Locating the share of Al replaced by In at which ScAl3 (Cu3Au type) reaches a target Young's modulus

Calculations with PET-OMAD-S in UPET determine the share of Al replaced by In at which ScAl3 (Cu3Au type) has a Young's modulus of 150.6 GPa, to within 4.0 GPa. Runs are available only at 0, 33.3, 66.7, 83.3 and 100 %.

Run 1 at 33.3 % yields 117.6 GPa.
This is below the target. To find which way to go, a second run follows at 83.3 %. It gives 79.4 GPa.
Wrong direction. The next run, at 0 %, gives 149.1 GPa.
This is within tolerance. The search ends.